The aim is to find the biaxial strain in the (100) plane at which Mg2GeSnN4 (Pc) has a volume per atom of 13.45 Å³, to within 0.02 Å³. The runs use PBE in VASP. We can only run the calculations at -0.75, 0, +0.75 and +1.5 %.

The search opens with a run at 0 %, which gives 13.17 Å³. The current value is too low. From physics, stretching a crystal usually gives it more volume. That points us to +0.75 %, and the run gives 13.31 Å³.

Following a straight line through the two latest results, the target should lie near +1.50 %. The run at +1.5 %, the nearest setting, gives 13.44 Å³. This meets the target of 13.45 Å³ within the tolerance. The search is complete.